Of 8 films with (010) faces that contain selenium, I want the one whose ionisation energy is 5.75 eV, within 0.04 eV. Calculations with LDA in CP2K are done for one candidate at a time. Before these calculations, all structures were relaxed with PBE.

Earlier calculations already give the band gap for every candidate. These values are collected in the following table.

<table>
<tr><th>candidate</th><th>crystal structure</th><th>film</th><th>band gap (eV)</th></tr>
<tr><td>GaCuSeS(010)</td><td>Cc</td><td>11.7 Å</td><td>0.89</td></tr>
<tr><td>CdSn2Te2Se(010)</td><td>P2_1/m</td><td>8.8 Å</td><td>0.61</td></tr>
<tr><td>ZnCd3Se2S2(010)</td><td>Cm</td><td>8.4 Å</td><td>1.46</td></tr>
<tr><td>Zn4TeSeS2(010)</td><td>Cm</td><td>6.1 Å</td><td>1.98</td></tr>
<tr><td>Cd3TeSeS(010)</td><td>Cm</td><td>4.4 Å</td><td>2.00</td></tr>
<tr><td>Cs2Rb2Se3S3(010)</td><td>Cm</td><td>8.0 Å</td><td>1.06</td></tr>
<tr><td>Ge5Te3SeS(010)</td><td>Cm</td><td>6.2 Å</td><td>0.76</td></tr>
<tr><td>BiSb3Te4Se2(010)</td><td>Cm</td><td>4.2 Å</td><td>1.48</td></tr>
</table>

For films with (010) faces that contain selenium, those whose band gap is larger have mostly had an ionisation energy that is higher as well, according to earlier results. That guides which candidate comes next.

1. The calculation for BiSb3Te4Se2(010), the first candidate, gives 5.26 eV.
2. Too low, so I pick Cd3TeSeS(010), whose band gap is larger at 2.00 eV. Its result is 5.91 eV.
3. A linear estimate from the last two results gives a band gap of about 1.87 eV. The closest remaining candidate is Zn4TeSeS2(010) (1.98 eV). Its result is 5.80 eV.

Summary after three runs: the search found no crystal. With 5.75 eV as the target, the search rule and the results in hand place the wanted band gap between 1.48 eV and 1.98 eV, and no remaining candidate has a value there. The closest result was 5.80 eV, for Zn4TeSeS2(010).